Among 9 tellurium-doped crystals, I looked for one with a substitution energy of 2.70 eV (within 0.10 eV), calculating the candidates one after another with PBE in Quantum ESPRESSO 7.5.

Here are the values of distance to the site's neighbours for the candidates, all from earlier calculations:

| candidate | crystal structure | defect | mean distance to neighbours (Å) |
|---|---|---|---|
| Cd6Se5S | Cm | Te-doped, cell of 36 atoms | 2.82 |
| In2SbAs | P4mm | Te-doped, cell of 32 atoms | 2.66 |
| Al2PN | R3m | Te-doped, cell of 28 atoms | 2.55 |
| AlAs | zinc blende | Te-doped, cell of 32 atoms | 2.74 |
| BaIF | P4/nmm | Te-doped, cell of 24 atoms | 4.05 |
| KBr | R-3m | Te-doped, −2.4% biaxial strain in the (111) plane, cell of 32 atoms | 3.45 |
| NaBr | rock salt | Te-doped, cell of 32 atoms | 3.15 |
| Cd4Se3S | P-43m | Te-doped, cell of 32 atoms | 2.84 |
| Y2Pt2BiSb | R3m | Te-doped, cell of 24 atoms | 2.94 |

Earlier results for tellurium-doped crystals show that those with a larger distance to the site's neighbours mostly have a higher substitution energy, which helps guide the choice of the next candidate.

1. First up is Te-doped Cd6Se5S, with a result of 0.44 eV.
2. That is too low, so the next candidate should have a distance to the site's neighbours that is larger: Te-doped KBr, with 3.45 Å. It gives 3.30 eV.
3. A straight line through the last two results puts the target at a distance to the site's neighbours of about 3.32 Å. Of the remaining candidates, Te-doped NaBr comes closest at 3.15 Å, and it gives 3.29 eV.
4. The result is too high, so a crystal whose distance to the site's neighbours is smaller comes next. That is Te-doped Y2Pt2BiSb (2.94 Å), which gives 0.59 eV.

Going by the results so far and the rule that guided the search, the crystal we want should have a distance to the site's neighbours somewhere between 2.94 Å and 3.15 Å, but none of the candidates still untried falls in that range. The closest result came from Te-doped NaBr, at 3.29 eV, so this is where the search ends after four runs.